# Which share of Se replaced by S yields the wanted maximum zone-centre vibration frequency in Cd4TeSe3 (Pmm2)

Which share of Se replaced by S gives Cd4TeSe3 (Pmm2) a maximum zone-centre vibration frequency of 289.9 cm⁻¹? A deviation of up to 20.0 cm⁻¹ is accepted. The maximum zone-centre vibration frequency is calculated with Stillinger-Weber in LAMMPS. Runs are possible only at 0, 33.3, 66.7 and 100 %.

Start at 0 %. This gives 252.7 cm⁻¹. The value from the first run is too low. That run used an extreme setting, so every remaining setting lies on one side. We try 66.7 % next and get 364.8 cm⁻¹. Assuming a straight line through the last two runs, the target falls at about 22 %. The nearest setting, 33.3 %, gives 353.1 cm⁻¹. No setting meets the target of 289.9 cm⁻¹. The neighbouring settings 0 % and 33.3 % bracket it, but neither result is within the tolerance. The closer one is 0 %, with 252.7 cm⁻¹. A straight line between the two results reaches 289.9 cm⁻¹ at about 12 %.